Finding a crystal with a chosen degree of spin polarisation near the Fermi level among crystals of space group I4_1md

Goal: a degree of spin polarisation near the Fermi level of 12.52 %, within 3.00 %, among 8 crystals of space group I4_1md. Method: PBE in VASP, applied to one candidate after another. Earlier calculations give the volume per atom of each candidate. The table lists these values.

```
candidate  volume per atom (Å³)
NdAlSi                   22.003
MnMoB2                    9.467
CrFeB2                    8.239
SmAlGe                   22.990
FeMoB2                    9.373
NdAlGe                   22.885
PrAlSn                   26.512
LaFeSi                   20.794
```

Among crystals of space group I4_1md, a larger volume per atom mostly goes with a higher degree of spin polarisation near the Fermi level. Earlier results show this. It guides which candidate to try next. The search begins with PrAlSn, which gives 82.71 %. Too high. The next choice is MnMoB2, whose volume per atom is smaller, at 9.467 Å³. Its result is 0.92 %. Below the target, so we move to a larger volume per atom. NdAlSi (22.003 Å³) yields 75.49 %. We are above the target. We pick a crystal with a smaller volume per atom. That is LaFeSi, with 20.794 Å³, and it gives 42.57 %. The search ends here without a match. From the results so far and the rule that guided the search, the wanted crystal should have a volume per atom between 9.467 Å³ and 20.794 Å³. None of the untried candidates has a volume per atom in that range. The closest result was that of MnMoB2, at 0.92 %.